Control of band gap in MoTe2 (P6_3/mmc) by isotropic strain

We determine the isotropic strain at which the band gap of MoTe2 (P6_3/mmc) reaches 0.65 eV to within 0.01 eV, using PBE+D3(BJ) calculations in the unnamed plane-wave code. The settings considered here are limited to 0, +0.6, +1.2, +1.8 and +2.4 %.

A first run is performed at 0 % and gives 0.60 eV. Because the first run, performed at the limiting setting, fell short of the target, the search is confined to one side, and +1.2 % is evaluated next, yielding 0.65 eV. The target is reproduced within the tolerance, and the search terminates at this point.